Consider 10 crystals of space group Cm. Using HSE06+D3(BJ) in the unnamed code, we calculate the minimum direct gap candidate by candidate until one reaches 4.36 eV within 0.10 eV. We start from structures that had already been relaxed with PBE.

We begin with the mean atomic mass, already known for each candidate and collected in the table.

```
candidate,mean atomic mass (u)
LaYTa2S8,71
HfSiGeSnO8,44
ZrHfSiGeO8,42
LaScTa2S8,67
Lu2TaPO8,57
Y2TaPO8,43
LaLuTa2S8,78
TaBi2PO8,63
TiSiC2,25
LaTa2AlS8,65
```

Earlier results for crystals of space group Cm show that mean atomic mass and minimum direct gap mostly move in opposite directions, so that a higher mean atomic mass tends to go with a smaller value of minimum direct gap. We use this to guide the choice among the candidates.

Beginning with LaLuTa2S8, we find 1.45 eV. This is too low, so we turn to a crystal with a lower mean atomic mass: Lu2TaPO8, whose mean atomic mass is 57 u. It gives 4.97 eV. The straight line through the two latest results meets the target at a mean atomic mass of about 61 u. Among the remaining crystals TaBi2PO8, with 63 u, is closest, and its result is 4.37 eV. This is the crystal we were looking for, and it took three runs to find it.